## Effective hole mass as a criterion for choosing among crystals of three elements

Among 10 crystals of three elements, one is sought whose effective hole mass equals 0.452 mₑ to within 0.050 mₑ. Candidates are calculated in turn with AM05, using VASP. Structural relaxation preceded these calculations and was carried out with PBEsol.

Previous calculations have established the band gap of all candidates. The values are collected in the table that follows.

```
candidate         structure  band gap (eV)
YAlO3      cubic perovskite           2.82
Sc4InN5                I4/m           0.89
CdPbSe2                  Cm           1.15
Si4GeC5                 I-4           1.37
Al2BN3               P6_3mc           4.26
Cd4TeS3                  Cm           0.48
BaPO3                P2_1/c           5.27
AlBiO3                  R3c           2.85
Hf3Si3N8                 R3           2.73
Si5GeN8                  Cc           4.16
```

Within crystals of three elements, earlier calculations show that a larger effective hole mass mostly accompanies a larger band gap. Candidates are chosen with this in mind. For Hf3Si3N8, the first candidate, the calculation yields 1.529 mₑ. As the result exceeds the target, the next candidate should have a smaller band gap. Sc4InN5, with 0.89 eV, gives 0.439 mₑ. Its value lies within the tolerance, and this crystal is accordingly the one that was sought. The search required two runs.